Task: find which of 9 crystals that contain gallium has a band gap of 0.886 eV within 0.100 eV, calculating the band gap with mBJ in VASP for one candidate at a time. Structures: relaxed with PBE before these calculations. Each candidate's mean atomic mass is known beforehand and given below.

```
candidate,structure,mean atomic mass (u)
Al2GaBN4,Pmm2,23.82
ScZnGaO4,R3m,34.87
NbGaSn2O6,P4/mmm,49.60
AlGa3In4N8,Pm,50.47
Ga6PN5,Cm,43.28
ZnGa2O4,spinel,38.40
GaInAs2,P3m1,83.60
Cs4Ga3BSe12,P1,84.96
VGaSi2O8,I-4m2,25.40
```

Earlier results for crystals that contain gallium show that those with a higher mean atomic mass mostly have a smaller band gap. This guides the choice. ScZnGaO4 comes first and yields 3.924 eV. Above the target, so a higher mean atomic mass is needed: GaInAs2, at 83.60 u, gives 0.351 eV. The result is too low. AlGa3In4N8, with the lower mean atomic mass of 50.47 u, follows and gives 1.407 eV. No remaining candidate lies in the required mean atomic mass window of 50.47 u to 83.60 u, which follows from the results and the rule that guided the search. The search therefore stops here, after three runs. Closest was AlGa3In4N8, at 1.407 eV.